**Searching films that contain tin for a given band gap**

Task: search 11 films that contain tin for a band gap of 0.88 eV within 0.04 eV, running PBE in GPAW for one candidate at a time. Start from mean nearest-neighbour distance, known for each candidate from earlier calculations.

| candidate | crystal structure | film | mean nearest-neighbour distance (Å) |
|---|---|---|---|
| Ga4Au3Sn8(001) | – | 10 Å, Ga at the surface | 2.7107 |
| Al3Cu5Sn2(110) | – | 10 Å, Sn at the surface | 2.5921 |
| HfSnO4(010) | Pnc2 | 7.3 Å | 2.0128 |
| ZrSn2(010) | Fddd | 9.7 Å | 2.9537 |
| Cs2SnI6(111) | Fm-3m | 7.0 Å | 3.1544 |
| Ge2SnPb(11-20) | R3m | 8.9 Å | 2.7148 |
| SnS(010) | Pnma | 6.0 Å | 2.5084 |
| Ge2Sn3(100) | P4/mbm | 8.0 Å | 2.8416 |
| SiSnC2(11-20) | P6_3mc | 6.7 Å | 1.9074 |
| GeSnO4(001) | P2/c | 10.1 Å | 1.9091 |
| SnS2(001) | Fd-3m | 13.2 Å | 2.5561 |

Earlier results for films that contain tin show that a larger mean nearest-neighbour distance mostly goes with a smaller band gap. This guides the choice.

Candidate 1 is Ga4Au3Sn8(001), which gives 0.00 eV.

To bring the value up, we choose a smaller mean nearest-neighbour distance. HfSnO4(010) has 2.0128 Å and gives 2.31 eV.

A linear estimate places the target at about 2.4448 Å in mean nearest-neighbour distance. Of the remaining crystals, SnS(010) (2.5084 Å) is nearest. Result: 0.88 eV.

This is the crystal sought, found after three runs.